Target electron affinity of GeS (single layer): determination of the required strain along a shortest lattice vector under uniaxial stress

At which strain along a shortest lattice vector under uniaxial stress does the electron affinity of GeS (single layer) come to 3.20 eV, within 0.01 eV? This is answered by revPBE+SOC calculations carried out in GPAW. Structures relaxed beforehand with PBE were used. Only -1.5, -0.75, 0, +0.75 and +1.5 % are supported as settings for new runs.

At 0 %, a value of 3.25 eV is obtained. Too high. A second run at +0.75 % is needed to establish the direction and gives 3.23 eV. The linear estimate based on the last two runs is +1.87 %. Taking the nearest available setting, +1.5 %, yields 3.20 eV. With this, 3.20 eV is matched within the tolerance after three runs, and the search is closed.